## Finding the right pressure for the volume per atom of NbO (Pm-3m)

To find the pressure at which NbO (Pm-3m) has a volume per atom of 12.18 Å³ (within 0.01 Å³), I did a series of PBEsol runs with VASP 6.6.1. The calculations can only be run at 0, 1.5, 3 and 6 GPa.

The first run, at 0 GPa, gave 12.25 Å³. Because pressure lowers the volume per atom, a value that is too high tells you which side of the range to search. I therefore went to 3 GPa and got 12.11 Å³. A linear estimate from the last two points puts the target at roughly 1.5 GPa, so the next run was at 1.5 GPa, the closest available setting, giving 12.18 Å³. That falls within the tolerance, so no further runs were needed.